For Co9S8 (Fm-3m), the biaxial strain in the (001) plane was varied to bring the mean nearest-neighbour distance to 2.148 Å, within 0.001 Å. Each run was a PBE calculation in VASP. We were able to run the calculations at 0, +0.75, +1.5 and +2.25 % and at no other settings.

The search began at 0 %, with a result of 2.144 Å. At this point the value was too low. From physics, stretching a crystal usually moves its atoms apart. Following this, +1.5 % was run next and gave 2.153 Å.

A straight line through the last two runs reached the target at about +0.67 %. The nearest available setting was +0.75 %, which gave 2.148 Å. The result was within the tolerance, and the search ended here after three runs.